The aim is the strain along [010] under uniaxial stress at which CrB (Cmcm) has a transverse strain of -0.42 %, to within 0.05 %. Calculations use PET-OMat-S in UPET. Only the settings -2, -1, +1 and +2 % are available for calculation, and no values in between can be run.

At -1 %, the first calculation gives 0.25 %.
It is known that a crystal that is stretched in one direction usually shrinks across it. Because the current value is too high, the next run used +1 % and obtained -0.22 %.
The last two runs, joined by a straight line, point to about +1.9 %. At +2 %, the nearest available setting, the result is -0.43 %.
This is within the tolerance. The search is complete after three runs.